ZrHf2CN2 (C2): volume per atom as a function of biaxial strain in the (001) plane

The question addressed was at what biaxial strain in the (001) plane the volume per atom of ZrHf2CN2 (C2) would be 12.483 Å³, with a tolerance of 0.030 Å³. It was answered by a series of SevenNet-0 calculations in SevenNet 0.13.0. Only the settings -2.4, -1.2, 0, +1.2 and +2.4 % were accessible to the calculations.

The first run, at -2.4 %, gave 11.893 Å³. The current value was too low, and because stretching a crystal usually gives it more volume, the search turned to the side this implied. At 0 % the result was 12.207 Å³.

From a linear estimate based on the last two runs, the target was expected at about +2.1 %. The next run, at +2.4 %, gave 12.501 Å³. This met the target of 12.483 Å³ within the tolerance, and no further runs were made.